The question is which of 12 crystals of space group P4/nbm has a mean nearest-neighbour distance within 0.0400 Å of 2.7858 Å. PBEsol calculations in VASP are done for one candidate at a time. The mean atomic mass of each candidate is already known and is listed below.

<table>
<tr><th>candidate</th><th>mean atomic mass (u)</th></tr>
<tr><td>Na2CaV4O12</td><td>25.36</td></tr>
<tr><td>VSbO4</td><td>39.45</td></tr>
<tr><td>HfSnO4</td><td>60.20</td></tr>
<tr><td>Cd4Pt</td><td>128.94</td></tr>
<tr><td>ZrHfS4</td><td>66.33</td></tr>
<tr><td>LaAl2BiO6</td><td>49.78</td></tr>
<tr><td>HfGeO4</td><td>52.52</td></tr>
<tr><td>NiBi4</td><td>178.92</td></tr>
<tr><td>HfSiO4</td><td>45.10</td></tr>
<tr><td>Na2SrV4O12</td><td>27.86</td></tr>
<tr><td>YNbO4</td><td>40.97</td></tr>
<tr><td>AuBi4</td><td>206.58</td></tr>
</table>

For crystals of space group P4/nbm, earlier results indicate that the mean nearest-neighbour distance is mostly larger when the mean atomic mass is higher. This rule guided the next choice.

Starting with ZrHfS4, the calculated mean nearest-neighbour distance is 2.4932 Å. Since the value is too low, the next candidate should have a higher mean atomic mass. Cd4Pt (128.94 u) is chosen and gives 2.7349 Å. The value is under the target. Next is NiBi4, whose mean atomic mass is higher, at 178.92 u. The result is 2.8342 Å. Based on the results and the rule used to guide the search, the crystal sought should have a mean atomic mass between 128.94 u and 178.92 u. None of the remaining candidates falls within these limits, so the search was stopped. The nearest value came from NiBi4 (2.8342 Å).